## Candidates among films that contain oxygen with a prescribed ionisation energy

Calculations with PBE in the unnamed code, performed for one candidate at a time, were used to find which of 10 films that contain oxygen has an ionisation energy of 5.82 eV, within 0.09 eV. Below, the candidates are listed together with their mean nearest-neighbour distance, taken from earlier calculations.

```
candidate	crystal structure	film	mean nearest-neighbour distance (Å)
BaAu2PbO4(010)	C2/m	7.6 Å	2.0903
In2O3(0001)	R-3c	14.8 Å	2.1179
LaGaO3(11-20)	R-3c	11.2 Å	2.0473
Al2O3(11-20)	R-3c	9.6 Å	1.8380
NaFeO2(11-20)	R-3m	9.2 Å	1.9997
ScTaO4(010)	C2/c	10.8 Å	1.9337
In2CO(11-20)	R3m	3.7 Å	2.1138
YAlO3(11-20)	R-3c	10.6 Å	1.9497
MgZn3O4(11-20)	P3m1	6.6 Å	1.9219
RbBiO2(001)	C2/c	5.0 Å	2.2433
```

In earlier results for films that contain oxygen, those with a larger mean nearest-neighbour distance were mostly found to have a lower ionisation energy, and the candidates were selected accordingly.

With NaFeO2(11-20) as the first candidate, the ionisation energy is 3.52 eV.

The result falls short of the target. Moving to a smaller mean nearest-neighbour distance, we calculated Al2O3(11-20) (1.8380 Å) and obtained 6.93 eV.

From the last two results, a straight line meets the target at a mean nearest-neighbour distance of roughly 1.8906 Å. Among those left, MgZn3O4(11-20) is nearest with 1.9219 Å, and its result is 5.87 eV.

Accordingly, this is the crystal being sought, found after three runs.